### Finding the biaxial strain in the (100) plane that gives Bi2SeO2 (I4/mmm) a chosen volume per atom

For Bi2SeO2 (I4/mmm), the volume per atom depends on the biaxial strain in the (100) plane. The search seeks a volume per atom of 18.44 Å³, within 0.04 Å³. The calculations use the unnamed code with PBEsol. The possible settings are 0, +1, +2 and +3 %. Values between them were not calculated.

At 0 %, the first result is 18.22 Å³. So far the value was too low. The search moved to +1 % because stretching a crystal usually gives it more volume. This run gave 18.45 Å³. This is close enough to the target. The search took two runs in all.